### Selection by defect formation energy among lithium interstitials

The defect formation energy of 11 lithium interstitials is calculated one candidate at a time, with r2SCAN in GPAW, until one comes within 0.030 eV of 0.279 eV. For each candidate, the maximum shift of a host atom has been determined in earlier calculations:

```
candidate  crystal structure                             defect  max. shift of a host atom (Å)
Li                       bcc  Li interstitial, cell of 33 atoms                           1.22
SiGe3                   P3m1  Li interstitial, cell of 37 atoms                           0.06
AlAs             zinc blende  Li interstitial, cell of 55 atoms                           0.06
LiMgAs          half-Heusler  Li interstitial, cell of 25 atoms                           0.10
SiGe                  P6_3mc  Li interstitial, cell of 33 atoms                           0.06
LiC                     Immm  Li interstitial, cell of 33 atoms                           0.19
B                       R-3m  Li interstitial, cell of 49 atoms                           0.07
SrH2                    Pnma  Li interstitial, cell of 25 atoms                           0.38
LiHS                  Pmc2_1  Li interstitial, cell of 25 atoms                           0.75
Al2AsP                   R3m  Li interstitial, cell of 29 atoms                           0.06
Al5InAs6                  Cm  Li interstitial, cell of 25 atoms                           0.10
```

Previous results for lithium interstitials show maximum shift of a host atom and defect formation energy rising together in most cases, those with a larger maximum shift of a host atom having a higher defect formation energy. This was used to direct the search.

1. The Li interstitial in LiC is calculated first and gives 0.650 eV.
2. The result lies above the target, so the Li interstitial in SiGe3, whose maximum shift of a host atom is smaller at 0.06 Å, is calculated next. It yields 0.276 eV.

Its value lies within the tolerance, and it is thus the crystal sought.